At which biaxial strain in the (100) plane does the strain normal to the plane of GaIn3P4 (Cm) come to 0.49 %, within 0.05 %? We answer this with PBE calculations in VASP. Only the following settings can be computed: -1, -0.5, +0.5 and +1 %.

A run at -0.5 % comes first. It returns 0.25 %. The value so far is too low. We know that a crystal that is stretched in a plane usually gets thinner across it. The next setting is therefore -1 %. It gives 0.48 %. This matches the target of 0.49 % within the tolerance. The search ends after two runs.